### Films with (110) faces that contain tantalum selected by density of states near the Fermi level

Calculations with PBE in GPAW, carried out for one candidate at a time, are used to find which of 10 films with (110) faces that contain tantalum has a density of states near the Fermi level of 1.4 states/eV per atom within 0.1 states/eV per atom.

Earlier calculations give the mean nearest-neighbour distance of each candidate, as listed in the following table.

| candidate | crystal structure | film | mean nearest-neighbour distance (Å) |
|---|---|---|---|
| Ta3NbC4(110) | P4/mmm | 11.2 Å | 2.18 |
| Ta(110) | bcc | 11.7 Å | 2.81 |
| HfTaC2(110) | P4/mmm | 6.8 Å | 2.22 |
| TiTaRe2(110) | Heusler | 4.5 Å | 2.61 |
| TaNbC2(110) | P4/mmm | 6.7 Å | 2.16 |
| Ta2NbC3(110) | I4/mmm | 9.0 Å | 2.14 |
| TaWMo2(110) | Heusler | 9.1 Å | 2.69 |
| Ta2CoMo(110) | Heusler | 8.9 Å | 2.63 |
| TaAlNiRu(110) | P4mm | 4.3 Å | 2.50 |
| TaMo(110) | – | 9 Å, Ta at the surface | 2.73 |

The choice of candidates rests on a trend seen in earlier results for films with (110) faces that contain tantalum, where a larger mean nearest-neighbour distance mostly comes with a higher density of states near the Fermi level.

Calculated first, TaMo(110) has a density of states near the Fermi level of 0.7 states/eV per atom. As the result falls short of the target, the next candidate has a larger mean nearest-neighbour distance. This is Ta(110), at 2.81 Å, which gives 1.4 states/eV per atom. This crystal is therefore the one sought, and the search ends.